Search for a specified effective hole mass in crystals of space group P-3m1

Using r2SCAN in GPAW, we calculate the effective hole mass of 12 crystals of space group P-3m1 one by one until a value of 0.34 mₑ, within 0.04 mₑ, is found. Earlier calculations provide the band gap of each candidate, listed as follows.

\begin{tabular}{lr}
\hline
candidate & band gap (eV) \\
\hline
BaSr2Zr3O9 & 3.83 \\
BaSr2Ti3O9 & 2.23 \\
Y2O3 & 4.70 \\
CsKI2 & 4.40 \\
MgPb2Se3 & 0.69 \\
Mg3P2 & 1.65 \\
Ba3HfTi2O9 & 2.56 \\
BaSr2Hf3O9 & 4.27 \\
SrMg2N2 & 2.42 \\
Na2AgI3 & 3.13 \\
CaMg2Sb2 & 1.22 \\
YBiO3 & 2.52 \\
\hline
\end{tabular}

Among crystals of space group P-3m1, a larger band gap mostly goes with a larger effective hole mass, according to earlier results. The search uses this trend.

1. The first candidate is BaSr2Ti3O9, with a calculated effective hole mass of 1.16 mₑ.
2. To lower the result, we select MgPb2Se3, with a smaller band gap of 0.69 eV. Its value is 0.21 mₑ.
3. Drawing a straight line through the last two points gives a band gap of about 0.90 eV for the target. CaMg2Sb2, with 1.22 eV, is the nearest of those left and gives 0.25 mₑ.
4. Being below the target, the result calls for a larger band gap. The next candidate, Mg3P2 at 1.65 eV, gives 0.36 mₑ.

This matches the target of 0.34 mₑ, so the search ends with this crystal.